Among 9 cadmium-doped crystals we look for a crystal whose change in volume per atom is 2.22 % to within 0.05 %. Each candidate is calculated separately with r2SCAN, using the unnamed code. The distance to the site's neighbours of each candidate is known from earlier calculations and is listed below.

```json
[
  {"candidate": "BaTiO3", "crystal structure": "Amm2", "defect": "Cd-doped, cell of 40 atoms", "mean distance to neighbours (Å)": 2.2062},
  {"candidate": "Al4CuPt", "crystal structure": "R-3m", "defect": "Cd-doped, cell of 24 atoms", "mean distance to neighbours (Å)": 2.6340},
  {"candidate": "Al6Ni2CuPt", "crystal structure": "P3m1", "defect": "Cd-doped, cell of 30 atoms", "mean distance to neighbours (Å)": 2.5795},
  {"candidate": "LaIrGe", "crystal structure": "I4_1md", "defect": "Cd-doped, cell of 30 atoms", "mean distance to neighbours (Å)": 2.6070},
  {"candidate": "AuSn", "crystal structure": "NiAs type", "defect": "Cd-doped, cell of 32 atoms", "mean distance to neighbours (Å)": 2.9310},
  {"candidate": "Al5W", "crystal structure": "P6_322", "defect": "Cd-doped, cell of 36 atoms", "mean distance to neighbours (Å)": 2.8182},
  {"candidate": "Sc2AlSi2", "crystal structure": "P4/mbm", "defect": "Cd-doped, cell of 30 atoms", "mean distance to neighbours (Å)": 2.6871},
  {"candidate": "YAlO3", "crystal structure": "Pnma", "defect": "Cd-doped, cell of 40 atoms", "mean distance to neighbours (Å)": 2.1408},
  {"candidate": "InAuPd2Sn", "crystal structure": "P3m1", "defect": "Cd-doped, cell of 30 atoms", "mean distance to neighbours (Å)": 2.9131}
]
```

For cadmium-doped crystals, earlier results suggest that a larger distance to the site's neighbours usually comes with a smaller change in volume per atom, so the choice follows that trend.

We start with Cd-doped AuSn, which gives 0.90 %. A candidate with a smaller distance to the site's neighbours should bring the value up. The next one is Cd-doped Al6Ni2CuPt, whose distance to the site's neighbours is 2.5795 Å, and it gives 1.64 %. The result is below the target. The next candidate should have a smaller distance to the site's neighbours, and Cd-doped BaTiO3 (distance to the site's neighbours 2.2062 Å) gives 2.47 %. The search ends here without a result. According to the results so far and the rule that guided the search, the distance to the site's neighbours of the wanted crystal should lie in the interval from 2.2062 Å to 2.5795 Å. No untried candidate has a distance to the site's neighbours in that interval. The closest value, 2.47 %, belongs to Cd-doped BaTiO3.